Using GPAW 26.7.0 with HSE06@PBE, the search determines the biaxial strain in the (110) plane at which the band gap of CsAu (CsCl type) equals 1.020 eV, within a tolerance of 0.005 eV. The structures used here were relaxed beforehand with PBEsol, a separate method from the one used for the properties. The available settings are -2.4, -1.2, 0, +1.2 and +2.4 %, and runs at any other setting are not possible.

The first run, at 0 %, gives 0.989 eV. This is too low, and a single run does not show which way the setting should move, so a second run follows at −1.2 %. It gives 0.956 eV. A straight line through the last two runs reaches the target at about +1.1 %. The nearest available setting is +1.2 %, which gives 1.007 eV. The value approached the target but did not reach it, so the next run is made further along, at +2.4 %, giving 1.022 eV. Since the result falls inside the tolerance, the search is complete after four runs.